A search among sheets that contain selenium for a given minimum direct gap

The target is a minimum direct gap of 1.35 eV, within 0.07 eV. There are 12 sheets that contain selenium to choose from. Each is calculated in turn with PBE+D3(BJ) in Quantum ESPRESSO. The mean nearest-neighbour distance of every candidate is known from earlier calculations. We list them below.

```
candidate                           form  mean nearest-neighbour distance (Å)
Sb2Te2Se            parallel, Te over Sb                                 2.95
Bi2Se3                          2 layers                                 2.90
GaSbTeSe2                   single layer                                 2.76
InBiSe3                     single layer                                 2.77
SnBiSbSe4                   single layer                                 2.88
GaInSeS    turned 180°, Se over a hollow                                 2.51
Bi2Se2S             parallel, Se over Bi                                 2.87
Bi2Te2Se                        3 layers                                 3.06
Al2SeS        parallel, Se over a hollow                                 2.38
InSbSe3                     single layer                                 2.77
GaInSe2    turned 180°, Se over a hollow                                 2.57
GaSe                        single layer                                 2.46
```

We choose candidates using a trend in earlier results for sheets that contain selenium. In these, the minimum direct gap is mostly smaller when the mean nearest-neighbour distance is larger.

Bi2Te2Se is the first candidate. It gives 0.39 eV. This is under the target. Next is GaSbTeSe2, with a smaller mean nearest-neighbour distance of 2.76 Å. The result is 0.81 eV. The value falls short of the target. GaInSe2, whose mean nearest-neighbour distance is smaller at 2.57 Å, is calculated next. It gives 1.05 eV. This is too low, so the next candidate has a smaller mean nearest-neighbour distance: GaInSeS, with 2.51 Å. It gives 1.14 eV. The result is below the target. The next choice is GaSe, with a smaller mean nearest-neighbour distance of 2.46 Å. It gives 2.14 eV. The search is complete, and it found nothing. Following the search rule, the wanted crystal should have a mean nearest-neighbour distance from 2.46 Å to 2.51 Å. Not one of the untried candidates lies in this span. Over five runs, the closest value was 1.14 eV, for GaInSeS.